For Cu (hcp), the goal is a volume per atom of 11.01 Å³ within 0.03 Å³, and PBEsol calculations in VASP are used to find the pressure that achieves it. Runs were possible at 0, 3, 6 and 9 GPa and at no other settings, which limits the question to these points.

Starting at 0 GPa, the calculation returns 11.36 Å³.

The value so far was too high. Because pressure lowers the volume per atom, the next run used 6 GPa, which gave 10.99 Å³. This lies within the tolerance, so the search ends here.